# Selecting from crystals of space group F-43m that contain germanium by net spin moment per atom

One at a time, 8 crystals of space group F-43m that contain germanium are calculated with PBEsol in the unnamed code until one has a net spin moment per atom of 1.34 μB, within 0.02 μB. Earlier calculations supply the following values of mean nearest-neighbour distance:

```
candidate  mean nearest-neighbour distance (Å)
FeCoRuGe                                  2.51
TiNi4GeO8                                 1.88
Fe2CoGe                                   2.44
MnCoIrGe                                  2.55
MnCoPtGe                                  2.58
Mn2IrGe                                   2.53
MnCoRhGe                                  2.53
CrFeCoGe                                  2.44
```

Among crystals of space group F-43m that contain germanium, a larger mean nearest-neighbour distance mostly goes with a larger net spin moment per atom, according to earlier results. The search uses this. The search starts with Fe2CoGe: 1.25 μB. Too low. Moving to a larger mean nearest-neighbour distance, the next candidate is FeCoRuGe (2.51 Å), which yields 1.13 μB. The result for FeCoRuGe moved away from the target, against the rule of thumb, so the mean nearest-neighbour distance is not all that counts. The search goes on. Since the value fell short of the target, MnCoPtGe was chosen for its larger mean nearest-neighbour distance of 2.58 Å. The result was 1.34 μB. The search therefore ends here with the crystal sought.